Among 10 crystals of space group R-3m, which one has a density close to 5.422 g/cm³? We accept anything within 0.300 g/cm³. Each run is an LDA calculation in VASP. We do know the mean atomic mass of every candidate. The table lists it:

```
candidate,mean atomic mass (u)
Mg4Al3In,36.62
YCuO2,46.11
K2Sn2O3,51.94
NaTlF4,50.56
CoNi3Si8,38.31
Sn2SeS,87.11
Pb2HN,107.35
TaNb4N5,62.26
Hf3TiC4,78.92
NaSmS2,59.37
```

Here is a rule of thumb for crystals of space group R-3m. When the mean atomic mass is higher, the density is mostly higher, too. Earlier results support this, and we use it to choose. First up is Hf3TiC4, which gives 11.451 g/cm³. The value is above the target. Next comes a crystal with a lower mean atomic mass: Mg4Al3In, at 36.62 u. Its result is 3.107 g/cm³. A linear estimate from the last two points says the mean atomic mass should be about 48.36 u. The closest remaining candidate is NaTlF4, with 50.56 u. Its result is 6.561 g/cm³. Use the last two results for a linear estimate. It gives a mean atomic mass near 45.96 u. The best match left is YCuO2, at 46.11 u, which gives 5.217 g/cm³. That result falls inside the tolerance. The search ends here with this crystal, after four runs.